This page tracks a search: what pressure brings the mean nearest-neighbour distance of Mg4Zn3O7 (R-3m) to 2.087 Å, to within 0.001 Å? The calculations use rigid-ion Morse in LAMMPS 22 Jul 2025. We can run the calculations only at 0, 2, 4 and 8 GPa.

Our first run uses 0 GPa and returns 2.101 Å.

So far the result is too high. We know that pressure usually brings the atoms closer together, so the next run uses 4 GPa and gives 2.087 Å. The result falls within the tolerance, and we stop after two runs.